This section describes a search among 13 crystals that contain cobalt for a density of states near the Fermi level of 0.523 states/eV per atom, allowing 0.020 states/eV per atom. Candidates are calculated one at a time with HSE06 in the unnamed code. The crystal structures used here had been relaxed beforehand with r2SCAN.

Before the search begins, the mean atomic mass is known for all candidates. The values are listed below.

```
candidate    structure  mean atomic mass (u)
AlGaCo2        Heusler                  53.6
NbCo2Mo           Cmmm                  76.7
Ta8Co           I4/mmm                 167.4
CoAuSn2          P-3m1                 123.3
TaAlCo2        Heusler                  81.4
CoMo2           I4/mcm                  83.6
FeCo4Ni4        I4/mmm                  58.5
V3Co             Pm-3n                  52.9
Al2CoCu           Cmme                  44.1
Al3Co2Ag        P4/mmm                  51.1
Ta5CoMo4        P4/mmm                 134.7
Ti2CoNi2Si4       P3m1                  42.7
TaCo2Cu         P4/mmm                  90.6
```

We know from earlier results that, within crystals that contain cobalt, a higher mean atomic mass usually comes with a higher density of states near the Fermi level, and we let this guide the choice. The search opens with TaAlCo2, which gives 0.144 states/eV per atom. We are below the target, so a crystal with a higher mean atomic mass comes next. For Ta5CoMo4, with 134.7 u, the value is 0.522 states/eV per atom. This value lies within the tolerance of the target, so this crystal is the one we were looking for.